Search among crystals of three elements for a given maximum zone-centre phonon frequency without LO shift

This entry records a search among 11 crystals of three elements for one with a maximum zone-centre phonon frequency without LO shift of 861 cm⁻¹, to within 20 cm⁻¹. Candidates are calculated one after another using SevenNet-0+D3(BJ) in SevenNet.

The table below lists the bulk modulus of the candidates, taken from previous calculations.

| candidate | structure | bulk modulus (GPa) |
|---|---|---|
| Hg4TeSe3 | P3m1 | 45 |
| LuGaO3 | C2/m | 134 |
| Sc6GaN7 | Immm | 214 |
| Bi3AsO7 | P-1 | 93 |
| LaNdO3 | P3m1 | 118 |
| Si6GeC7 | R3m | 217 |
| ZnCd2O3 | Imm2 | 111 |
| TiNiSi | half-Heusler | 162 |
| In3Se2S | Cm | 35 |
| ZrGeO4 | Pmn2_1 | 205 |
| CaInAs | P3m1 | 49 |

Previous results for crystals of three elements point to a common tendency, namely that a higher bulk modulus mostly accompanies a higher maximum zone-centre phonon frequency without LO shift. This informs the choice.

The search began with ZnCd2O3. Its maximum zone-centre phonon frequency without LO shift came out as 488 cm⁻¹. As the value is too low, the search moved to a higher bulk modulus, choosing Sc6GaN7 (214 GPa). The calculation gave 686 cm⁻¹. The value lies below the target. The next calculation was for Si6GeC7, which has a higher bulk modulus (217 GPa), and the result was 855 cm⁻¹. The result matches the target of 861 cm⁻¹, so this is the crystal that was looked for. The search took three runs.